## Tuning the minimum direct gap of Si3Ge3N8 (C2) through the biaxial strain in the (010) plane

The aim is to find the biaxial strain in the (010) plane that brings the minimum direct gap of Si3Ge3N8 (C2) to 4.12 eV within 0.01 eV. We calculate this with HSE06@PBE in GPAW 26.7.0. We use crystal structures that were previously relaxed with PBE. We compute this quantity only at 0, +0.75, +1.5 and +2.25 %.

The search begins at 0 %, which yields 4.21 eV. The search starts at one end of the range, where the value turns out too high. The remaining settings all lie on one side, and the run with +1.5 % returns 4.02 eV. A straight line through the last two runs reaches the target at about +0.71 %. The nearest available setting, +0.75 %, gives 4.12 eV. With this value inside the tolerance around the target of 4.12 eV, the search concludes.